Calculations with PBEsol, run in Quantum ESPRESSO 7.5, can tell us at which thickness of a film with (010) faces the band gap of Li2AgCl3 (Immm) comes to 2.80 eV, within a tolerance of 0.02 eV. The calculations can only be carried out at a fixed set of settings, namely 5.2, 7.9, 10.5 and 13.1 Å.

We begin at 5.2 Å, which gives 3.11 eV. The first run already used a setting at one end of the available range, and its result came out too high. That leaves only settings on one side to try, so the next run uses 10.5 Å. It gives 2.97 eV.

Still short of the target, we push on to 13.1 Å. The run there yields 2.79 eV. This is close enough to the target of 2.80 eV, so the search stops after three runs.